Calculations with PBE (VASP 6.6.1) were used to establish which thickness of a film with (100) faces brings the mean nearest-neighbour distance of Cu2Sb (P4/nmm) to 2.5678 Å, with a tolerance of 0.0020 Å. Only the settings 4, 6.1, 8.1 and 10.1 Å were accessible in the calculations.

The search begins at 4 Å, where the result is 2.5244 Å. At the outermost setting the value already fell short of the target, which leaves settings on one side only. Of these, 8.1 Å is run next, with a result of 2.5597 Å. Still short of the target, the search continues further on at 10.1 Å, where the result is 2.5674 Å. The result meets the target of 2.5678 Å within the tolerance, which ends the search.

In the table that follows, each run mentioned above appears in the order in which it was performed.

```
thickness (Å)  mean nearest-neighbour distance (Å)
4                                           2.5244
8.1                                         2.5597
10.1                                        2.5674
```